Biaxial strain in the (0001) plane needed for a given volume per atom in GaAlN2 (P3m1)

At what biaxial strain in the (0001) plane is the volume per atom of GaAlN2 (P3m1) equal to 11.254 Å³, within 0.020 Å³? PBEsol calculations in VASP 6.6.1 give the answer. Calculations can be done at 0, +1, +2 and +3 % and at no other setting.

At 0 % the result is 10.920 Å³. So far the result is too low. Because stretching a crystal usually gives it more volume, the search moves to +2 %, which gives 11.243 Å³. That result is close enough to 11.254 Å³. The search stops after two runs.